Which pressure gives WMoO6 (P2_1/m) a lattice parameter a of 6.65 Å, to within 0.01 Å? SevenNet-0 runs in SevenNet settle this. Runs are possible only at the following settings: 0, 4, 8 and 12 GPa.

A first run at 0 GPa yields 6.71 Å. So far the value is too high, and pressure usually shortens the lattice parameters. Hence the next run uses 4 GPa. Result: 6.65 Å. This matches the target of 6.65 Å within the tolerance, so the search ends after two runs.